The aim was to find, among 13 films that contain nitrogen, one whose electron affinity is 4.197 eV to within 0.100 eV, calculating candidates one after another with PBE in GPAW. Each structure was first relaxed with r2SCAN, and these calculations started from the result. Earlier calculations give the band gap of each candidate, listed below.

| candidate | crystal structure | film | band gap (eV) |
|---|---|---|---|
| InAlN2(010) | Pna2_1 | 10.0 Å | 1.265 |
| Sn3N4(0001) | P6_3/m | 3.4 Å | 1.403 |
| AlN(110) | zinc blende | 7.8 Å | 2.373 |
| ScN(110) | zinc blende | 5.1 Å | 1.100 |
| AlGa2N3(100) | Imm2 | 9.5 Å | 2.014 |
| In3As2N(100) | I-4m2 | 4.1 Å | 0.301 |
| NaCNO(11-20) | R3m | 3.5 Å | 5.009 |
| BN(110) | zinc blende | 3.8 Å | 0.448 |
| SiGeSnN4(010) | P2_1/m | 6.3 Å | 0.697 |
| InN(10-10) | wurtzite | 6.2 Å | 0.728 |
| TaNO(001) | P2_1/c | 10.3 Å | 1.806 |
| GaN(110) | zinc blende | 6.4 Å | 1.692 |
| NaNO2(110) | Imm2 | 9.1 Å | 2.512 |

Earlier results for films that contain nitrogen show that those with a larger band gap mostly have a smaller electron affinity, which guides the choice among these candidates.

A first calculation for NaNO2(110) yields an electron affinity of 3.129 eV. Since the result is too low, we chose InAlN2(010), whose band gap is smaller at 1.265 eV, and obtained 4.189 eV. With this the target of 4.197 eV is met within the tolerance, and this crystal is the answer.